The mean nearest-neighbour distance of RuO2 (rutile) is to be brought to 1.9438 Å, within 0.0020 Å. The required biaxial strain in the (001) plane is found by runs with PET-OMat-S, done in UPET. Calculations can be carried out at -2.25, -1.5, -0.75 and 0 %, and at no other settings.

A first run at 0 % gives 1.9553 Å. -0.75 % is chosen next. The reason is that the current value is too high and stretching a crystal usually moves its atoms apart. The run at -0.75 % gives 1.9448 Å. The target of 1.9438 Å is therefore reached within the tolerance. The search stops here.